# Finding the strain along [110] under uniaxial stress at which TiAl (P4/mmm) reaches a target mean nearest-neighbour distance

We seek the strain along [110] under uniaxial stress at which the mean nearest-neighbour distance of TiAl (P4/mmm) reaches 2.836 Å within 0.002 Å, using calculations with RPBE in VASP 6.6.1. Runs exist for -1, 0, +1 and +2 % and for no other setting.

Starting at 0 %, the result is 2.842 Å. Because stretching a crystal usually moves its atoms apart, a value that is too high calls for -1 %. This gives 2.832 Å. The search ends without a match: -1 % and 0 % are adjacent settings whose results bracket 2.836 Å, but both lie outside the tolerance. -1 % comes closest, at 2.832 Å, and a straight line between the two results meets the target near -0.6 %.